## Search for a target work function among films with (001) faces that contain silicon

The aim is to find which of 11 films with (001) faces that contain silicon has a work function of 4.200 eV, within 0.060 eV. The work function is calculated for one candidate at a time with r2SCAN in VASP 6.6.1. From earlier calculations, the mean nearest-neighbour distance of each candidate is known. The values are given in the following table.

| candidate | crystal structure | film | mean nearest-neighbour distance (Å) |
|---|---|---|---|
| HfPdSi(001) | Pnma | 3.8 Å | 2.465 |
| YbSi(001) | Cmcm | 5.8 Å | 2.712 |
| CoPtSi2(001) | P2_1 | 9.4 Å | 2.330 |
| LaSi(001) | Pnma | 6.0 Å | 2.711 |
| SrSi2(001) | P4_132 | 8.1 Å | 2.597 |
| Ru2SiGe(001) | P2_1 | 9.5 Å | 2.398 |
| WMo2Si6(001) | C222 | 19.7 Å | 2.521 |
| Ni2SiGe(001) | P2_1/m | 17.0 Å | 2.289 |
| TiSi(001) | Pnma | 7.4 Å | 2.450 |
| TaW3Si8(001) | C2/m | 4.0 Å | 2.511 |
| TiIrSi2(001) | P2_1/m | 6.0 Å | 2.392 |

The choice was guided by earlier results for films with (001) faces that contain silicon, in which a larger mean nearest-neighbour distance mostly comes with a smaller work function. The first calculation is for Ru2SiGe(001) and gives 4.610 eV. Since the value is too high, the next candidate should have a larger mean nearest-neighbour distance. HfPdSi(001) (2.465 Å) is chosen and gives 3.559 eV. A straight line through the last two results puts the target at a mean nearest-neighbour distance of about 2.424 Å. Of the candidates left, TiSi(001) comes nearest, with 2.450 Å, and it gives 4.111 eV. Based on the results and the rule used to guide the search, the crystal sought should have a mean nearest-neighbour distance between 2.398 Å and 2.450 Å. None of the remaining candidates falls within these limits, so the search was stopped. The nearest value came from TiSi(001) (4.111 eV).